I wanted to find out which of 10 crystals of space group P4/mmm had a formation energy of −1.80 eV/atom, within 0.10 eV/atom. The candidates were calculated one at a time with PW91 in SIESTA.

From earlier calculations, the mean nearest-neighbour distance of every candidate was already known. These values are listed below.

```
candidate  mean nearest-neighbour distance (Å)
Ta2Cu                                     2.60
MgZrAl2O6                                 1.97
AlCu9Pt2                                  2.60
Sr2HfTiO6                                 2.15
Zr4CN3                                    2.30
InH2F                                     1.97
SrTi2PbO6                                 2.13
SrCaTi2O6                                 2.12
PtWMo2                                    2.80
LaZnPt2                                   2.84
```

Since earlier results for crystals of space group P4/mmm mostly paired a larger mean nearest-neighbour distance with a higher formation energy, this was used to decide which candidate to try.

The search began with PtWMo2. Its formation energy came out as −0.07 eV/atom. Since the result was above the target, I moved to a smaller mean nearest-neighbour distance and took Zr4CN3 (2.30 Å). This gave −1.80 eV/atom. This identified the crystal that had been sought, so no more candidates were checked.